Choice of strain along [0001] under uniaxial stress for a set mean nearest-neighbour distance of SiGe (P3m1)

The question is at which strain along [0001] under uniaxial stress the mean nearest-neighbour distance of SiGe (P3m1) reaches 2.423 Å, within 0.001 Å. Calculations with PW91 in VASP 6.6.1 answer it. Only the settings -0.75, 0, +0.75 and +1.5 % are available for runs.

Starting at 0 % gives a value of 2.414 Å. The result up to now is too low. The relevant fact is that stretching a crystal usually moves its atoms apart. This points toward +0.75 %. At +0.75 % the value is 2.420 Å. The trend is right but incomplete. The run at +1.5 %, further along, gives 2.425 Å. The results for +0.75 % and +1.5 % straddle 2.423 Å. The two settings are neighbours, so no setting lies between them. Neither result is close enough. The closest setting is +1.5 %, with a value of 2.425 Å. The target would be reached at about +1.20 % on a straight line.